It is to be found which of 11 crystals that contain copper reaches a density of 7.61 g/cm³ to within 0.20 g/cm³. For this, MACE-MPA-0 calculations in MACE are run on one candidate at a time.

Known values of the mean atomic mass are available for every candidate, as listed here.

| candidate | structure | mean atomic mass (u) |
|---|---|---|
| NiCu4 | C2/m | 63 |
| CoCuAgIr | P3m1 | 106 |
| Cu2SeO5 | C2/m | 36 |
| AlCu2Ag | R3m | 65 |
| CoCuS2 | R-3m | 47 |
| Cu5Pt | R-3m | 85 |
| Ni5CuSb2 | Amm2 | 75 |
| In2CuO4 | I4/mmm | 51 |
| Co3Cu2Ru | Pmmm | 67 |
| Zn5CuO6 | P3m1 | 41 |
| Nb6CoCu | Pm-3 | 85 |

Earlier results for crystals that contain copper show that those with a higher mean atomic mass mostly have a higher density. This trend is used to guide the choice of candidates.

A first calculation was made for Cu2SeO5, giving 4.44 g/cm³. To bring the result up, a candidate with a higher mean atomic mass is needed. The next calculation is for AlCu2Ag, with a mean atomic mass of 65 u, and gives 7.51 g/cm³. Since this crystal meets the target, it is taken as the result of the search, which required two runs.